Biaxial strain in its plane as a handle on the mean nearest-neighbour distance of GeSeS (single layer)

Here's the question: at which biaxial strain in its plane does the mean nearest-neighbour distance of GeSeS (single layer) reach 2.500 Å, to within 0.002 Å? We answer it with PBE calculations in VASP. Here the choice is fixed in advance: a run is possible at 0, +1, +2 and +4 % and at no other setting.

First we try 0 %, which gives 2.495 Å. Here is the reasoning. The value is too low, and stretching a crystal usually moves its atoms apart. Following that, we pick +2 % and get 2.520 Å. Somewhere between 0 % and +2 % the target must be crossed, so we take +1 % and get 2.507 Å. Here the target, 2.500 Å, is bracketed by 0 % and +1 %, and there is nothing available in between. Neither result is close enough. 0 % comes nearest, at 2.495 Å. Interpolating linearly, the target would sit at roughly +0.4 %.